Task: find the pressure at which the lattice parameter c of SrSc2SnO6 (R32) reaches 13.798 Å, within 0.030 Å. Calculations use rigid-ion Morse in LAMMPS. The available settings are limited to 0, 4, 8 and 12 GPa, and no runs are possible in between.

The first run, at 12 GPa, gives 13.481 Å. Status: the value is too low. It is known that pressure usually shortens the lattice parameters. Setting 8 GPa lies on the side this indicates, and its result is 13.636 Å. The last two runs, joined by a straight line, point to roughly 3.8 GPa. Run at 4 GPa: 13.807 Å. That meets the target of 13.798 Å within the set tolerance, so no further runs are needed.

The following table records each of the runs above in the sequence in which they were made.

| pressure (GPa) | c (Å) |
|---|---|
| 12 | 13.481 |
| 8 | 13.636 |
| 4 | 13.807 |